We searched for the biaxial strain in the (0001) plane that brought the maximum zone-centre phonon frequency without LO shift of MgSnN2 (P3m1) to 653.2 cm⁻¹, to within 1.0 cm⁻¹, using MACE-MPA-0+D3(BJ) calculations in MACE. Only a fixed set of settings was available for the simulations: -3, -2, -1 and 0 %.

At 0 %, the starting point, the result was 643.3 cm⁻¹. Since the first run, at one end of the settings, had landed too low, the remaining candidates all lay on one side of it. The calculation at -2 % followed and returned 661.3 cm⁻¹. A straight line through the last two runs reached the target at about -1.1 %. The nearest available setting was -1 %, which gave 652.6 cm⁻¹. That was close enough to 653.2 cm⁻¹, and the search ended after three runs.